Search for the biaxial strain in the (0001) plane that brings the strain normal to the plane of GaInAs2 (R3m) to 1.161 %, within 0.100 %. The values are calculated with MACE-MPA-0 in MACE 0.3.16. Runs can be made only at -2, -1, +1 and +2 %. Settings in between cannot be run.

First run: -1 %, giving 0.592 %. Because a crystal that is stretched in a plane usually gets thinner across it and the current value is too low, the next setting to try is -2 %. This yields 1.202 %. The tolerance is met. The search stops here. Exactly 1.161 % lies at roughly -1.93 %, by interpolation between the runs.